Here we go through 13 crystals that contain aluminium, calculating the formation energy of one at a time with PET-OMAD-S in UPET 0.3.1, until one reaches -0.612 eV/atom within 0.030 eV/atom.

Here are the mean nearest-neighbour distances of the candidates, from calculations done before.

```
candidate,structure,mean nearest-neighbour distance (Å)
Y2AlInN4,P2/m,2.244
Al4Ag,I4/mmm,2.823
Al2GaIn2P5,Cm,2.397
Al3Ga2In4Sb3As6,Cm,2.542
LiAlGe,half-Heusler,2.579
AlGa2In3As6,Cm,2.501
Mg2AlAuTe4,I-42m,2.681
CaAl2Si2,P-3m1,2.600
YAl2In2N5,I-4m2,2.031
Al2PN,R-3m,2.217
Al2GaCu3S6,C2/m,2.188
Al6AsP5,Pm,2.373
AlIn3Sb4,P-43m,2.735
```

Among crystals that contain aluminium, a larger mean nearest-neighbour distance has in earlier results mostly gone with a higher formation energy, and we use this to pick the next candidate.

Our first choice is Al3Ga2In4Sb3As6, with a result of -0.189 eV/atom. This is too high, so we go to a crystal with a smaller mean nearest-neighbour distance: Al2PN, whose mean nearest-neighbour distance is 2.217 Å. It gives -0.557 eV/atom. Linear estimation from the last two results points to a mean nearest-neighbour distance of about 2.168 Å. Next is Al2GaCu3S6, closest at 2.188 Å, giving -0.611 eV/atom. The search ends here, since this crystal is the one sought.